Among 13 crystals that contain titanium, we want the one whose formation energy lies within 0.100 eV/atom of -1.772 eV/atom. We calculate the formation energy for one candidate at a time with r2SCAN, using VASP 6.6.1. Each candidate's mean atomic mass is known beforehand and appears in the table below.

| candidate | structure | mean atomic mass (u) |
|---|---|---|
| Zr2TiO6 | I4/mmm | 36.26 |
| Ti3VWSi3 | P6_322 | 57.83 |
| Ti4TaW3C4 | Cm | 81.00 |
| Ti2TaNbSi4 | Pmm2 | 60.24 |
| MgZrTiO5 | Amm2 | 30.42 |
| TiNbRu2O8 | Cmmm | 39.24 |
| Ti4W2CN | P-3m1 | 73.15 |
| HfTiTe4 | Cmmm | 122.79 |
| HfTiSnN3 | P3m1 | 64.51 |
| HfTi3CN3 | R3m | 47.02 |
| Ti3WGe8 | Amm2 | 75.71 |
| TiVN2 | P4/mmm | 31.71 |
| TiW | P4/mmm | 115.85 |

In earlier results for crystals that contain titanium, candidates with a higher mean atomic mass mostly showed a higher formation energy. That trend guides the selection here. The calculation for HfTiSnN3, our first candidate, returns -1.208 eV/atom. That is above the target, so the next candidate should have a lower mean atomic mass: HfTi3CN3, whose mean atomic mass is 47.02 u. It gives -1.756 eV/atom. That meets the requirement, and this crystal is the one the search was after. The search took two runs.